## Finding the share of Se replaced by S that gives In2TeSe (single layer) a chosen formation energy

We want to know at which share of Se replaced by S the formation energy of In2TeSe (single layer) comes to -0.383 eV/atom, allowing a deviation of 0.001 eV/atom. Calculations with PBEsol in SIESTA 5.4.2 give the answer. Keep in mind that the settings are fixed in advance. Only 0, 33.3, 66.7 and 100 % can be used.

At 33.3 %, the first run gives a value of -0.369 eV/atom. We are above the target, but one run cannot tell us the direction. A second run at 66.7 % gives -0.376 eV/atom.

Since the last step fell short of the target, we go on to 100 %. The result is -0.383 eV/atom. That is close enough to -0.383 eV/atom, and no further runs are needed.